### Screening crystals of four elements by formation energy

Using PBEsol in the unnamed plane-wave code, we calculate the formation energy of candidates from a set of 9 crystals of four elements, one at a time, until one lies within 0.100 eV/atom of -2.474 eV/atom. The table below lists the volume per atom of each candidate, taken from earlier calculations.

| candidate | structure | volume per atom (Å³) |
|---|---|---|
| Rb4FeAgF8 | C2/m | 18.321 |
| LaAl2BiO6 | R32 | 10.765 |
| Zn2Cd2Te3Se | C2 | 29.317 |
| MgCdHg3Te5 | Imm2 | 34.208 |
| MgZnCdO3 | Cm | 13.077 |
| In4SbPN2 | Cm | 21.835 |
| NaYCu5Ir5 | Cmm2 | 15.448 |
| Al2GaInSb4 | Pmm2 | 30.250 |
| Ca2TiVO6 | P4/mmm | 10.972 |

We can use a trend from earlier results here. For crystals of four elements, those with a larger volume per atom mostly also have a higher formation energy.

Our first candidate, NaYCu5Ir5, gives a formation energy of 0.023 eV/atom.

That is too high, so we move to a crystal with a smaller volume per atom: Ca2TiVO6, at 10.972 Å³. It gives -2.991 eV/atom.

The value is below the target, so we go to a larger volume per atom. MgZnCdO3, with 13.077 Å³, gives -1.697 eV/atom.

The search stops here with no hit. Judging from the results and the selection rule, the volume per atom of the wanted crystal should lie between 10.972 Å³ and 13.077 Å³, and no candidate left on the list has a volume per atom in that window. For reference, the nearest value came from Ca2TiVO6: -2.991 eV/atom.